The task is to find the share of S replaced by Se at which WMo3S8 (Imm2) has a mean nearest-neighbour distance of 2.3981 Å, within 0.0040 Å. Calculations with r2SCAN+D3(BJ), run in the unnamed code, provide the answer. The available runs cover 0, 12.5, 50, 75 and 100 % and nothing in between.

A first run at 100 % returns 2.5246 Å.

The search began at one boundary of the settings, where the value proved too high. Moving to the only side left, it tries 50 % and finds 2.4392 Å.

The last two results, joined by a straight line, suggest about 26 %. At 12.5 %, the nearest setting on offer, the value is 2.4091 Å.

Since the last step helped but fell short, the next run is at 0 %, further in the same direction. It returns 2.3998 Å.

The value meets the target of 2.3981 Å within the tolerance. The search is complete after four runs.